Adjusting biaxial strain in the (001) plane to reach a chosen volume per atom in BiFeO3 (P4mm)

This workflow looks for the biaxial strain in the (001) plane that brings the volume per atom of BiFeO3 (P4mm) to 13.193 Å³, allowing a deviation of 0.009 Å³, and answers the question with rev-vdW-DF2 calculations in VASP 6.6.1. No runs can be made between the listed settings, which are 0, +1, +2 and +3 %.

The first run, at 0 %, gives 13.107 Å³.

The latest result is too low. The next setting is taken from the side indicated by the fact that stretching a crystal usually gives it more volume, so the search proceeds to +1 %, where the value is 13.193 Å³.

This result lies within the tolerance around the target of 13.193 Å³, so the search stops here after two runs.